This search looks for a band gap of 3.564 eV, within 0.100 eV, among 9 crystals that contain cadmium. Each candidate is calculated in turn, using HSE06 in VASP. Before these calculations, all structures had been relaxed with r2SCAN. For all candidates, the mean atomic mass is known in advance:

| candidate | structure | mean atomic mass (u) |
|---|---|---|
| Cd2SiGeAs2P2 | C2 | 67.17 |
| Zn2Cd2HgTe5 | Cm | 119.42 |
| CdZnS2 | P-4m2 | 60.48 |
| MgZn2CdO4 | R3m | 41.43 |
| CdCN2 | R-3m | 38.11 |
| HfCdO3 | R-3 | 67.78 |
| Cd2SnTe2Se | P-3m1 | 112.95 |
| CdAg2SnSe2S2 | Aem2 | 83.62 |
| In2CdSnP4 | I-42m | 73.08 |

The choice follows a trend seen in earlier results for crystals that contain cadmium. When the mean atomic mass is higher, the band gap is mostly smaller.

Candidate 1 is CdAg2SnSe2S2, with a result of 0.000 eV.

Below the target, so we move to a lower mean atomic mass. MgZn2CdO4 has 41.43 u and gives 1.950 eV.

Too low. We pick a candidate with a lower mean atomic mass, CdCN2 (38.11 u). The result is 3.627 eV.

This is the one that was looked for. The search stops after three runs.